# Finding the strain along [010] under uniaxial stress at which BaSrHf2O6 (P4/mmm) reaches a given mean nearest-neighbour distance

The target is a mean nearest-neighbour distance of 2.2317 Å for BaSrHf2O6 (P4/mmm), within 0.0006 Å, and the setting to find is the strain along [010] under uniaxial stress. The runs used PBE+D3(BJ)-ATM in the unnamed code. Settings other than -2, -1, 0, +1 and +2 % cannot be run.

At +2 %, the first run gives 2.2444 Å. The value so far is too high. Since stretching a crystal usually moves its atoms apart, the next run was 0 %, which gave 2.2427 Å. The value moved toward the target but did not reach it. At -1 %, further along, it is 2.2380 Å. A straight line through the last two runs reaches the target at about -2.3 %. The nearest available setting is -2 %, which gives 2.2317 Å. That is within the tolerance of the target, so the search ends here.